Finding the biaxial strain in the (001) plane at which MnRh (CsCl type) reaches a target in-plane stress

Calculations with PBEsol in GPAW 26.7.0 were used to determine the biaxial strain in the (001) plane at which MnRh (CsCl type) attains an in-plane stress of -2.69 GPa, within 0.50 GPa. Within this study, runs can be made at -2, -1, +1 and +2 % and at no other setting.

Our initial setting of +1 % gives 2.43 GPa. At this stage the result was too high. It is known that more stretching needs more tensile stress, so -1 % was chosen next, giving -2.54 GPa. The result agrees with the target of -2.69 GPa within the tolerance, so the search stopped here.